## Setting the mean nearest-neighbour distance of GaN (zinc blende) by variation of share of N replaced by P

Using PET-OMat-S in UPET, runs on GaN (zinc blende) are made at several values of share of N replaced by P until the mean nearest-neighbour distance comes to 2.2729 Å, within 0.0400 Å. The accessible settings are limited to 0, 25, 50, 75 and 100 %, and the answer is therefore confined to these values.

Starting at 0 %, the calculation yielded 1.9692 Å. Because the first run was made at the extreme setting and its result was too low, the search can proceed in one direction only. The run at 25 % followed and gave 2.0570 Å.

The last two results, joined by a straight line, indicate roughly 86 %. At 75 %, the closest setting, the result was 2.1830 Å. The target was approached but not reached. The next run was therefore made further along, at 100 %, and it gave 2.3841 Å. The target of 2.2729 Å is bracketed by the results for 75 % and 100 %, which are neighbours among the available settings. Both miss the tolerance, so no setting is accepted. The result for 75 % is the closest, at 2.1830 Å. By linear interpolation the target would be reached at about 86 %.